Finding the share of Sr replaced by Ca that gives SrO (rock salt) the Young's modulus we want

This example shows how to search for the share of Sr replaced by Ca that brings the Young's modulus of SrO (rock salt) to 179 GPa, within 2 GPa. Each run is a PBEsol calculation in VASP. Only the following settings are available for the runs: 0, 25, 50, 75 and 100 %.

A first run at 25 % returns 157 GPa. That is too low, and a single run cannot tell us which way to go, so we make a second run at 75 %. It gives 179 GPa. This is within the tolerance, so the search ends here.